Using PBE+D3(BJ) in VASP 6.6.1, I search for the share of S replaced by Te at which the volume per atom of ZrTaS4 (P2/m) equals 22.1 Å³, within 0.3 Å³. The settings at which I am able to carry out runs are 0, 25, 50, 75 and 100 %.

I start with a run at 50 % and obtain 23.5 Å³. The value so far is too high, but I do not yet know which way to go. A second run at 75 % gives 25.3 Å³. A linear estimate based on the last two runs gives about 31 %. Since 25 % is the nearest setting available, I run it and find 21.9 Å³. The result is close enough to the target, so I end the search after three runs.